**The density of crystals of three elements and the search for a target value**

Here 9 crystals of three elements are screened for a density of 4.9 g/cm³, within 0.1 g/cm³. The density of each candidate is computed separately with rVV10 in the unnamed code.

The table below gives the known mean atomic mass for every candidate.

| candidate | structure | mean atomic mass (u) |
|---|---|---|
| Ga4SeS3 | Cm | 56.76 |
| InBN2 | Cm | 38.41 |
| VTeS | P3m1 | 70.20 |
| SiTeBr2 | C2/m | 78.87 |
| CrH2O2 | Cmc2_1 | 17.20 |
| ZrTiSe4 | C2/m | 75.83 |
| NbBr3O | C2/m | 69.72 |
| AlB3As4 | C2/m | 44.89 |
| GeSnTe4 | P-3m1 | 116.96 |

Earlier results for crystals of three elements point to a relation between mean atomic mass and density. A higher mean atomic mass mostly comes with a higher density. The search is guided by this relation.

The first calculation is for VTeS. It yields a density of 5.2 g/cm³.

Since the result lies above the target, a crystal with a lower mean atomic mass is taken next: Ga4SeS3, at 56.76 u, which gives 4.1 g/cm³.

A straight line through the last two results puts the target at a mean atomic mass of about 66.53 u. Of the crystals left, NbBr3O comes nearest (69.72 u) and gives 4.7 g/cm³.

The search closes here without a result. The rule that guided it, applied to the values obtained, calls for a mean atomic mass from 69.72 u to 70.20 u. No untried candidate lies in that range. Of the crystals computed, NbBr3O came closest, with 4.7 g/cm³.